We sought to identify which of 12 crystals of four elements has a maximum zone-centre phonon frequency without LO shift of 392.1 cm⁻¹, to within 20.0 cm⁻¹, by calculating the maximum zone-centre phonon frequency without LO shift of one candidate at a time with PET-OMat-S in UPET 0.3.1.

For reference, the previously calculated volume per atom of each candidate is given in the table.

```
candidate   structure  volume per atom (Å³)
Hg2Pb3SeS4        R3m                 25.42
HfTaAl4Co6       Pmm2                 12.93
TiV3Al2C2        P3m1                 12.48
Co4Ru2WMo        Amm2                 12.45
Mg2VMnO6       P4/mmm                 10.81
ScAl2GaN4       P-42m                 11.91
VCr3B3C          Amm2                  8.34
AlTlAsP        Pmn2_1                 25.60
HfTiVN3          Imm2                 10.21
TiRu2WN2         P4mm                 12.06
HfVCr4C4         C2/m                 10.40
Pd2PtRuSi4         Pm                 14.79
```

Among crystals of four elements, earlier results show that a larger volume per atom generally goes with a lower maximum zone-centre phonon frequency without LO shift. This trend guided the choice of candidates.

VCr3B3C was calculated first, with a maximum zone-centre phonon frequency without LO shift of 833.8 cm⁻¹.

To lower the value, a candidate with a larger volume per atom was selected. Hg2Pb3SeS4, with 25.42 Å³, gave 225.5 cm⁻¹.

The result lies below the target. The next candidate, Pd2PtRuSi4, has a smaller volume per atom (14.79 Å³) and gave 399.3 cm⁻¹.

As the value lies within the tolerance, this is the crystal sought, found after three runs.